## Picking a crystal by its phonon-limited resistivity at 300 K among crystals of space group F-43m

Out of 12 crystals of space group F-43m, we want the one with a phonon-limited resistivity at 300 K of 47.07 μΩ cm, within 2.00 μΩ cm. Candidates are calculated in turn with r2SCAN, using the unnamed plane-wave code. The table shows the Fermi velocity of every candidate, taken from earlier calculations.

\begin{tabular}{lr}
\hline
candidate & mean Fermi velocity (×10⁵ m/s) \\
\hline
TaRuWMo & 4.18 \\
NbWMo2 & 7.62 \\
TiAlNiCu & 3.29 \\
TaVRuW & 3.20 \\
TaNbRuW & 3.40 \\
TiAlCuIr & 2.98 \\
TiVIrMo & 3.53 \\
TaW2Mo & 7.59 \\
TiNbRuMo & 4.12 \\
TiAlCuW & 2.14 \\
ZrTiIrMo & 3.78 \\
TiAlCuRh & 3.08 \\
\hline
\end{tabular}

The choice follows a trend seen for crystals of space group F-43m. Earlier results show that a higher Fermi velocity mostly comes with a lower phonon-limited resistivity at 300 K.

First up is TiAlNiCu, which gives 32.91 μΩ cm.

Too low. We move to a lower Fermi velocity and take TiAlCuW, with 2.14 ×10⁵ m/s, which gives 73.37 μΩ cm.

Fit a straight line to the last two results and the target falls at a Fermi velocity of roughly 2.89 ×10⁵ m/s. We take TiAlCuIr, with 2.98 ×10⁵ m/s, and get 62.51 μΩ cm.

Too high, which points to a higher Fermi velocity. TaVRuW, at 3.20 ×10⁵ m/s, gives 15.03 μΩ cm.

That is too low, so the next pick has a lower Fermi velocity: TiAlCuRh, at 3.08 ×10⁵ m/s. It gives 47.46 μΩ cm.

That matches the target 47.07 μΩ cm within the tolerance, so this is the crystal we wanted.